The aim of this series is to determine at which share of Mg replaced by Cd the longitudinal speed of sound of MgO (rock salt) reaches 6.2 km/s, within 0.2 km/s. Calculations with PBE+D3 in CP2K are used to answer this. Calculations can be carried out only at the following settings: 0, 25, 50, 75 and 100 %.

The initial run was made at 0 % and produced 9.6 km/s.

The first run used the setting at one end of the range, and its value came out too high. That leaves only the settings on one side, so 25 % is tried next. It gives 7.3 km/s.

The last step went in the right direction but not far enough, so the next run was made further on, at 50 %. It gave 6.2 km/s.

This value agrees with the target of 6.2 km/s within the tolerance, and the search ends here.